Runs with PBE in GPAW 26.7.0 determine at which share of Sb replaced by As the volume per atom of AlGa2InSb4 (Cm) comes to 28.3 Å³, within 0.3 Å³. Only the settings 0, 25, 50, 75 and 100 % are accessible to the calculations.

The first run, at 100 %, gives 25.1 Å³. With the value of the first run too low at the extreme setting, the search can proceed in one direction only. It continues with 75 %, giving 26.6 Å³. Fitting a straight line to the last two runs puts the target near 47 %. At 50 %, the nearest available setting, the result is 28.3 Å³. With the target of 28.3 Å³ met within tolerance, no further run is needed. The search took three runs.